### Selecting from crystals that contain niobium by minimum direct gap

Which of 14 crystals that contain niobium has a minimum direct gap of 3.44 eV, within 0.07 eV? To find out, we calculate the minimum direct gap of one candidate after another with PBE in CP2K. Structural relaxation had been done separately, with PBEsol, prior to the calculations reported here.

The following table lists the candidates together with their known mean atomic mass.

| candidate | structure | mean atomic mass (u) |
|---|---|---|
| Ta2NbPO10 | Pmm2 | 46 |
| LiNbO3 | P2_1/c | 30 |
| Li2TaNbO6 | P4/m | 38 |
| RbLiTaNbO6 | R3m | 46 |
| CaLiNbPbO6 | F-43m | 44 |
| LaNbO4 | Cmmm | 49 |
| KNbO3 | R3m | 36 |
| Ca2ScNbO6 | I4/m | 31 |
| NbPb2SbO6 | Amm2 | 73 |
| Sr2NbSbO6 | Amm2 | 49 |
| TaNbO5 | Cmcm | 51 |
| Ta3NbO10 | Amm2 | 57 |
| NbTlPb2O6 | Amm2 | 81 |
| K3Ta2NbO9 | P4/mmm | 48 |

The choice of candidates is guided by earlier results for crystals that contain niobium, in which a higher mean atomic mass mostly came with a smaller minimum direct gap.

1. For TaNbO5, the first crystal calculated, the result is 1.41 eV.
2. Since the value is too low, the next candidate is LiNbO3, with a lower mean atomic mass of 30 u. Its result is 3.44 eV.

Since this is within the tolerance of the target, no further crystals need to be examined.